# Shear strain between [100] and [010] required for a target mean nearest-neighbour distance in Ni3PtSi4 (Pm)

We want to find the shear strain between [100] and [010] that brings the mean nearest-neighbour distance of Ni3PtSi4 (Pm) to 2.2805 Å, within 0.0004 Å. The mean nearest-neighbour distance is calculated with LDA, using SIESTA. Calculations can be run only at the following settings: 0, +1.12, +2.25 and +3.38 %.

A first run at 0 % gives 2.2829 Å.

The starting setting sat at the edge of what is available, and the value it produced is too high. That leaves only settings on one side. Running +2.25 % next gives 2.2782 Å.

From the last two runs, a linear estimate places the target near +1.1 %. The run at +1.12 %, the nearest available setting, gives 2.2806 Å.

The value falls within the tolerance of the target, which completes the search in three runs.